## Search among films with (11-20) faces for a given ionisation energy

Among 9 films with (11-20) faces, one with an ionisation energy of 4.895 eV, within 0.090 eV, is sought. Each candidate gets its own LDA calculation in SIESTA. Structures were relaxed beforehand with HSE06. Band gap of each candidate, from earlier calculations:

| candidate | crystal structure | film | band gap (eV) |
|---|---|---|---|
| CuScO2(11-20) | R-3m | 6.4 Å | 2.56 |
| Mg3N2(11-20) | R-3c | 5.4 Å | 0.35 |
| ZnInAsSe(11-20) | R3m | 8.3 Å | 1.33 |
| Zn2Cd2SeS3(11-20) | R3m | 6.0 Å | 2.00 |
| MgSnPbSe3(11-20) | P3m1 | 8.3 Å | 1.31 |
| ZnHgS2(11-20) | R3m | 7.9 Å | 1.58 |
| ZnInAsTe(11-20) | R3m | 8.6 Å | 1.10 |
| BaMg2As2(11-20) | P-3m1 | 8.9 Å | 1.30 |
| RbGaSbH(11-20) | P3m1 | 4.4 Å | 1.30 |

Guide for the choice: in earlier results for films with (11-20) faces, band gap and ionisation energy mostly rise together, a larger band gap with a higher ionisation energy.

A first calculation for RbGaSbH(11-20) gives 3.809 eV. To raise the result, the next crystal has a larger band gap: Zn2Cd2SeS3(11-20), at 2.00 eV. Its calculation gives 5.934 eV. Following a straight line through the last two results, a band gap of about 1.66 eV should fit. ZnHgS2(11-20), with 1.58 eV, is the nearest remaining and gives 6.069 eV. Against the rule of thumb, ZnHgS2(11-20) moved the result away from the target. So the band gap is not the only factor. Searching on. Since the value is too high, MgSnPbSe3(11-20) is tried next for its smaller band gap of 1.31 eV. It gives 4.881 eV. This is the crystal sought, and the search ends.